We want to find the biaxial strain in the (001) plane at which Zr3HfO8 (Pmm2) has a volume per atom of 11.10 Å³, to within 0.02 Å³. The calculations are done with MACE-MPA-0+D3(BJ) in MACE 0.3.16. No settings other than -3, -2, -1 and 0 % can be used for a run.

The starting point is 0 %, with a result of 11.42 Å³.

Known from physics: stretching a crystal usually gives it more volume. With the current value too high, the search moves to −1 % and obtains 11.25 Å³.

A straight line through the last two runs reaches the target at about −1.9 %. The nearest available setting is −2 %, which gives 11.09 Å³.

The result is within the tolerance, which completes the search. In total we made three runs.